The task: find among 8 crystals that contain germanium one whose Young's modulus is 46 GPa, within 8 GPa. I worked through the candidates one at a time with MACE-MPA-0 in MACE. Here is the volume per atom of each candidate, as found in earlier calculations.

```
candidate,volume per atom (Å³)
Ge3N4 (I-43d),11.8
MnCd2Re5Ge4 (Cmmm),18.0
GeSnPb7C7 (P3m1),20.0
Ca2MgGe2Pb (I-4),28.4
Hg2SiGeN4 (P3m1),13.4
Co3RuSi2Ge2 (Cm),13.2
Ge2O3 (P2_1/c),11.6
ZrHfGe2O8 (Pmmm),11.5
```

Earlier results offer a useful hint for crystals that contain germanium. Those with a larger volume per atom mostly have a lower Young's modulus, so I chose with that in mind.

The first candidate is Co3RuSi2Ge2, and its Young's modulus comes out as 191 GPa.

The value is too high, so the next candidate has a larger volume per atom: Ca2MgGe2Pb, at 28.4 Å³, giving 33 GPa.

The value is too low, so the next candidate has a smaller volume per atom: GeSnPb7C7, at 20.0 Å³, giving 43 GPa.

So this is the crystal the search was meant to find.